Target: a volume per atom of 10.633 Å³ for VN (wurtzite), within 0.008 Å³. Setting varied: biaxial strain in the (0001) plane. Method: SCAN in VASP 6.6.1. The data set covers 0, +0.5, +1 and +1.5 % and no other settings.

At 0 %, the first run gives 10.536 Å³.

Because stretching a crystal usually gives it more volume, a value that is too low calls for a move to +1 %. The run with +1 % gives 10.628 Å³. That is within the tolerance. In total the search took two runs.